Problem: at which share of Se replaced by O does the formation energy of Zn4TeSe3 (P-43m) reach −0.8839 eV/atom, to within 0.0200 eV/atom? We answer this with MACE-MPA-0 calculations in MACE 0.3.16. Keep in mind that calculations are available only at 0, 33.3, 66.7 and 100 %, so the answer has to be one of these settings.

We start at 33.3 % and obtain −0.7518 eV/atom. The value is above the target. With only one point we cannot yet tell the direction, so we try 100 %, which gives −1.1013 eV/atom. Fitting a straight line to the last two results suggests 59 %. Rounding to the nearest available setting, we run 66.7 % and get −0.8771 eV/atom. This meets the target of −0.8839 eV/atom within the tolerance, so no further runs are needed.